The question here is which strain along [0001] under uniaxial stress gives Al3GaO6 (R-3) a minimum direct gap of 4.923 eV, within 0.030 eV. I calculated it with PBEsol in VASP. I have -3, -1.5, 0, +1.5 and +3 % to choose from when setting up runs, and nothing in between.

I began with 0 % and got 4.754 eV.

That is too low, and one run does not show which way to go, so I tried +1.5 %. It gives 4.550 eV.

A straight line through the last two runs reaches the target at about -1.2 %. The nearest setting available is -1.5 %, which gives 4.931 eV.

That is close enough to 4.923 eV, so I ended the search here.

Here are all the runs described above, in the order I made them.

```
strain (%)  minimum direct gap (eV)
0                             4.754
1.5                           4.550
-1.5                          4.931
```